## Search for the pressure that gives H7C11N (P2_1/c) a target lattice parameter b

The question is at which pressure the lattice parameter b of H7C11N (P2_1/c) reaches 4.96 Å, within 0.01 Å. Calculations with r2SCAN+D3(BJ) in the unnamed code answer it. The set of accessible settings is limited to 0, 1, 2 and 4 GPa.

The first run is made at 0 GPa. It gives 5.19 Å.

Status: the value is too high. Known relation: pressure usually shortens the lattice parameters. Next setting: 2 GPa. Result: 5.04 Å.

Drawing a straight line through the last two runs puts the target at about 3.1 GPa. The run is made at 4 GPa, as close as possible. It gives 4.96 Å.

This value is within the tolerance around the target of 4.96 Å. The search is complete after three runs.